The question is at which biaxial strain in the (110) plane the band gap of Zr2SiGeO8 (I-4m2) reaches 4.65 eV, within 0.01 eV. Calculations with rev-vdW-DF2 in CP2K answer it. Structural relaxation preceded these calculations and used r2SCAN. Calculations are available only at -1, 0, +1 and +2 %, so the answer must be chosen from these settings.

A first calculation at -1 % yields 4.76 eV. A value above the target at the extreme first setting leaves only the settings on one side. Of these, +1 % comes next and yields 4.65 eV. With this result inside the tolerance, the search stops.